## Finding the share of Mg replaced by Cd that gives Mg2ZnO3 (P-3m1) a target band gap

Goal of this workflow: a band gap of 3.127 eV (within 0.200 eV) for Mg2ZnO3 (P-3m1), reached by adjusting the share of Mg replaced by Cd. Each run is a PBEsol calculation in the unnamed plane-wave code. Calculations are possible at 0, 25, 50, 75 and 100 %, and at no other settings.

At 100 %, the first calculation comes out at 0.000 eV. With the first run at the end of the range already too low, every remaining candidate lies on one side. The workflow picks 75 % and obtains 0.309 eV. The direction is right and the step was too short. Going on to 50 %, we get 1.096 eV. We keep going the same way, now to 25 %, since the last step did not reach the target. The result is 1.593 eV. The last step went the right way but not far enough, so we go further, to 0 %. It gives 3.059 eV. This is within the tolerance of the target, so the search stops here.

For reference, here are all of the runs from this section in the order they were made.

\begin{tabular}{lr}
\hline
share replaced (\%) & band gap (eV) \\
\hline
100 & 0.000 \\
75 & 0.309 \\
50 & 1.096 \\
25 & 1.593 \\
0 & 3.059 \\
\hline
\end{tabular}